Target: a minimum direct gap of 1.033 eV, within 0.050 eV. Candidates: 11 crystals of three elements. Method: LDA in PySCF 2.15.1, one crystal per run. Keep in mind that the geometries come from an earlier relaxation with r2SCAN+rVV10. The candidates and their known mean atomic mass are listed below.

```
candidate          mean atomic mass (u)
Ge2Bi2Te5 (P-3m1)                   133
Ge4TeSe3 (P2_1/m)                    82
InBN2 (P-62m)                        38
SiGe4C3 (Pmm2)                       44
GaBN2 (P3m1)                         27
GeSb2Se4 (R3m)                       90
GeSnO2 (P4mm)                        56
Mo2Te3Se (P3m1)                     109
W2Te3Se (P3m1)                      138
GeSnS4 (P-3m1)                       53
GaBN2 (P-62m)                        27
```

Earlier results for crystals of three elements show that those with a higher mean atomic mass mostly have a smaller minimum direct gap. We use this to guide the choice of the next candidate.

Starting with SiGe4C3, we obtain 0.760 eV.

The result falls short, so we pick GaBN2 (P3m1), with a lower mean atomic mass of 27 u. Its result is 1.006 eV.

This crystal falls within the tolerance of the target, so the search ends with it.